This memo reports a search among 10 sheets that contain selenium for one with a minimum direct gap of 0.82 eV, to within 0.04 eV. Candidates are calculated one after another with LDA using CP2K.

Known values of the mean nearest-neighbour distance, from earlier calculations, are as follows.

```
candidate                   form  mean nearest-neighbour distance (Å)
MoSe2       parallel, Se over Mo                                 2.51
GeBi2Te3Se          single layer                                 2.95
In2TeSe                 2 layers                                 2.72
ZrSnSe3S                2 layers                                 2.60
GeSnSe2S2           single layer                                 2.49
Sn2SeS3                 2 layers                                 2.58
GaSbSe2S            single layer                                 2.60
InSbTe2Se               2 layers                                 2.89
SbAsTe2Se           single layer                                 2.82
Al2SeS                  2 layers                                 2.36
```

For sheets that contain selenium, earlier results link a larger mean nearest-neighbour distance to a smaller minimum direct gap in most cases. The choice of candidates follows that trend.

A first calculation for InSbTe2Se returns 0.69 eV.

Since the result falls short, SbAsTe2Se is chosen for its smaller mean nearest-neighbour distance of 2.82 Å. Result: 0.56 eV.

Contrary to the trend, SbAsTe2Se moves the result away from the target. The search proceeds with mean nearest-neighbour distance as a rough guide only. Next, In2TeSe, picked for its smaller mean nearest-neighbour distance of 2.72 Å because the last value was too low. It returns 0.84 eV.

This is the crystal the search was looking for, so it ends here.